Wanted is the share of Cu replaced by Cd at which the lattice parameter a of Th2Cu (I4/mcm) comes to 7.409 Å, give or take 0.040 Å. The answer comes from calculations with SevenNet-0 in SevenNet. Results can be obtained at 0, 25, 50, 75 and 100 % only.

The search begins at 50 %, which gives 7.713 Å. The result is too high, and one run cannot show the direction. So the next run is at 75 %, which gives 7.792 Å.

That moved away from the target. So the search turns to the other side, at 25 %, which gives 7.525 Å. A linear estimate from the last two runs puts the target at about 3 %. The closest setting on offer is 0 %. It gives 7.337 Å. Neither 0 % nor 25 % gives a result within the tolerance. They are neighbours, and 7.409 Å lies between their results. The nearest is 0 %, with 7.337 Å. A straight line between the two reaches the target at about 10 %.

Below is every run from this search, earliest first.

| share replaced (%) | a (Å) |
|---|---|
| 50 | 7.713 |
| 75 | 7.792 |
| 25 | 7.525 |
| 0 | 7.337 |